Our task is to find the strain along [0001] under uniaxial stress at which Mn3GaFe3Bi (P-6m2) has a maximum atomic spin moment of 2.096 μB, within 0.005 μB. We shall do this by running AM05 calculations in Quantum ESPRESSO 7.5. Before these calculations, the crystal structures were relaxed with a different method, PBE. We are limited to a fixed set of settings here, namely -3, -2, -1 and 0 %, so no other values can be chosen.

Starting at 0 %, we obtain 2.190 μB. Our first run sat at one end of the range of settings, and the value it gave was too high. The only way forward is towards the other end, so we try -1 % next and obtain 2.155 μB. If we draw a straight line through the last two results, it meets the target at roughly -2.7 %. We therefore run at -3 %, the closest available setting, and get 2.094 μB. This is within the tolerance, so the search ends here.